Among 10 crystals of space group Cm, I looked for one with a formation energy of -1.33 eV/atom within 0.07 eV/atom, calculating the formation energy with r2SCAN in GPAW 26.7.0 for one candidate at a time. Earlier calculations provide the mean nearest-neighbour distance for each of the candidates. These values are collected in the table below.

| candidate | mean nearest-neighbour distance (Å) |
|---|---|
| Ge2SnPb | 2.6741 |
| Ta4NbMoC6 | 2.1934 |
| TaNbP2 | 2.5336 |
| Mg2SiGeO6 | 1.7540 |
| Hf2Ti2CN3 | 2.1875 |
| TaNb3VN5 | 2.1642 |
| Zr2HfTiSi8 | 2.5404 |
| ZnCdO2 | 2.0358 |
| Al2Ga2SbAs2P | 2.4425 |
| WMoSb2P2 | 2.4848 |

For crystals of space group Cm, previous results indicate that the formation energy is mostly higher when the mean nearest-neighbour distance is larger. This guided my selection. I began with Mg2SiGeO6 and found a formation energy of -2.64 eV/atom. That is too low. Moving to a larger mean nearest-neighbour distance, I calculated Ta4NbMoC6, whose mean nearest-neighbour distance is 2.1934 Å, and found -0.60 eV/atom. A straight line through the last two results puts the target at a mean nearest-neighbour distance of about 2.0362 Å. Of the remaining candidates, ZnCdO2 comes closest, at 2.0358 Å, and it gave -1.36 eV/atom. This agrees with -1.33 eV/atom within the tolerance, so no further candidates needed to be examined.